### Target gap between filled and empty levels for SiGeN2O (P2_1) and the share of N replaced by S that yields it

This entry searches for the share of N replaced by S at which SiGeN2O (P2_1) has a gap between filled and empty levels of 0.574 eV, within 0.050 eV. All runs use PBE in CP2K 2026.2. Runs are available only at 0, 8.33, 12.5 and 25 %.

At 12.5 %, the first run gives 0.455 eV. The result is too low. One point does not give a direction. So the next run is at 25 %, giving 0.000 eV.

A straight line through the last two runs reaches the target at about 9.2 %. The nearest setting available is 8.33 %. It gives 0.592 eV. That is close enough to 0.574 eV. Search done after three runs.